The target is a band gap of 3.2 eV, with a tolerance of 0.1 eV, and the candidates are 15 crystals of three elements. Their band gap is calculated one by one with r2SCAN+D3(BJ)-ATM in the unnamed code.

The formation energy of each candidate, known from earlier calculations, is listed in the table below.

| candidate | structure | formation energy (eV/atom) |
|---|---|---|
| HfTiO4 | I4_1md | -3.54 |
| YTaO4 | P2_1 | -3.51 |
| Na3CuI4 | R-3m | -1.26 |
| RbTaO3 | Amm2 | -2.87 |
| Hf4C3O | R-3m | -1.56 |
| Zn2SeS | P-4m2 | -0.92 |
| InHO | Fddd | -0.89 |
| Lu2Hf2O7 | Fd-3m | -3.80 |
| Al3As2P | Cmc2_1 | -0.64 |
| SrCa2As2 | P-3m1 | -1.42 |
| Ti3WO8 | Immm | -3.00 |
| Ga3InO6 | R-3 | -2.01 |
| GaInS2 | P-6m2 | -0.77 |
| YAuO2 | R-3m | -2.47 |
| Si2CO6 | C222 | -2.25 |

For crystals of three elements, it is known from earlier results that the formation energy and the band gap mostly move in opposite directions: those with a higher formation energy tend to have a smaller band gap. This served as a guide in choosing.

The first calculation is made for Hf4C3O and gives 0.0 eV.

The value falls short of the target, and the search therefore moves to a lower formation energy. For Lu2Hf2O7, with a formation energy of -3.80 eV/atom, the result is 3.2 eV.

This crystal is therefore the one that was sought, found after two runs.